## Search over strain along [1-100] under uniaxial stress for a chosen maximum zone-centre phonon frequency without LO shift of MgZnO2 (R-3m)

The target was a maximum zone-centre phonon frequency without LO shift of 710 cm⁻¹ for MgZnO2 (R-3m), within 1 cm⁻¹, reached by varying the strain along [1-100] under uniaxial stress. The calculations used rigid-ion Morse in LAMMPS 22 Jul 2025. Runs were possible only at -2, -1, 0, +1 and +2 %.

Run 1 was made at 0 % and gave 706 cm⁻¹. The value was below the target. With a single run the direction was unknown, so a second run followed at +1 %, giving 702 cm⁻¹. The last two results, joined by a straight line, pointed to about -1.0 %. The nearest setting was -1 %, which gave 710 cm⁻¹. The tolerance was met at this point, and the search for 710 cm⁻¹ was complete.